At what biaxial strain in the (100) plane does the mean nearest-neighbour distance of ZrTiO4 (P2_1/m) reach 1.9646 Å within 0.0009 Å? Runs with PBE in Quantum ESPRESSO 7.5 settle this. Calculations are available only at -1.5, -0.75, 0, +0.75 and +1.5 %, so the answer must be chosen from these settings.

A first calculation at 0 % yields 1.9770 Å.

It is known that stretching a crystal usually moves its atoms apart. The present value is too high, so the search moves to −1.5 % and obtains 1.9650 Å.

The result is within the tolerance, which ends the search after two runs.